## Ge (diamond): biaxial strain in the (001) plane required for a specified volume per atom

For Ge (diamond), the biaxial strain in the (001) plane is varied until the volume per atom reaches 23.194 Å³ within 0.020 Å³. All runs use PET-OMAD-S in UPET. The workflow accepts 0, +0.5, +1 and +1.5 % as settings and no others.

The search starts at 0 %, where the result is 22.800 Å³. It is known that stretching a crystal usually gives it more volume. As the value so far is too low, +1 % is the appropriate next setting. It yields 23.051 Å³. From the last two runs, a linear estimate places the target at about +1.57 %. At +1.5 %, the nearest setting available, the result is 23.182 Å³. The result matches the target 23.194 Å³ within the tolerance, so no further runs are needed.

All runs from the steps above are collected in the following table in chronological order.

| strain (%) | volume per atom (Å³) |
|---|---|
| 0 | 22.800 |
| 1 | 23.051 |
| 1.5 | 23.182 |